## Worked example: choosing among crystals of space group P3m1 that contain nitrogen by maximum zone-centre phonon frequency without LO shift

The task is to pick from 11 crystals of space group P3m1 that contain nitrogen the one whose maximum zone-centre phonon frequency without LO shift comes within 20 cm⁻¹ of 585 cm⁻¹. Calculations with PBEsol in Quantum ESPRESSO are run for one candidate at a time. Each candidate is listed below together with its mean atomic mass, which is known beforehand.

\begin{tabular}{lr}
\hline
candidate & mean atomic mass (u) \\
\hline
AlBPN & 21 \\
YAlN2 & 36 \\
Sc2AlInN4 & 36 \\
GaBN2 & 27 \\
CdGeN2 & 53 \\
InBN2 & 38 \\
B4PN3 & 15 \\
ZnCdNF & 53 \\
Al3Ga2InN6 & 35 \\
Ga3AlN4 & 37 \\
Ga3P2N & 48 \\
\hline
\end{tabular}

For crystals of space group P3m1 that contain nitrogen, earlier results indicate that mean atomic mass and maximum zone-centre phonon frequency without LO shift mostly run against each other. A higher mean atomic mass tends to mean a smaller value of maximum zone-centre phonon frequency without LO shift, and we let this steer the search.

1. First we calculate Ga3AlN4 and obtain a maximum zone-centre phonon frequency without LO shift of 759 cm⁻¹.
2. We are above the target and therefore move to a higher mean atomic mass. For Ga3P2N, at 48 u, we find 571 cm⁻¹.

The result meets the condition, so this is the crystal sought, found after two runs.